**Search of crystals of space group Cmm2 that contain tin for a wanted bulk modulus**

Among 8 crystals of space group Cmm2 that contain tin, one with a bulk modulus of 60.1 GPa, within 2.0 GPa, was to be found. Candidates were calculated one at a time with PET-OMat-S in UPET.

For each candidate the volume per atom was known beforehand from earlier calculations, as shown in the following table.

| candidate | volume per atom (Å³) |
|---|---|
| Si5Sn2Pb | 26.21 |
| Si5Sn2C | 20.74 |
| ZrFe3Mo3Sn6 | 18.40 |
| Si5GeSn2 | 24.24 |
| SiGe2Sn3C2 | 20.50 |
| Si3Ge2SnC2 | 16.72 |
| Si5Sn3 | 25.66 |
| SiGe2SnO8 | 9.99 |

Among crystals of space group Cmm2 that contain tin, earlier results indicate that the bulk modulus is mostly lower where the volume per atom is larger. This served as a guide in the search. For SiGe2SnO8, the first candidate, the bulk modulus came out as 205.2 GPa. To bring the result down, Si5Sn3 was taken next, as its volume per atom of 25.66 Å³ is larger. It gave 60.2 GPa. The tolerance is met, so this is the crystal that was being looked for.